The strain along [010] under uniaxial stress giving W6MoN7 (Cm) a density of 14.949 g/cm³ (within 0.006 g/cm³) is sought. Each run uses PBE in the unnamed code. Runs are available only at -0.5, 0, +0.5 and +1 %.

Initial setting +0.5 %, result 14.872 g/cm³. Because stretching a crystal usually lowers its density, a value that is too low calls for a step toward 0 %. Run at 0 %: 14.910 g/cm³. Estimate by straight line: -0.51 %. Next run at -0.5 %: 14.948 g/cm³. This is within the tolerance around the target of 14.949 g/cm³, so the search ends here after three runs.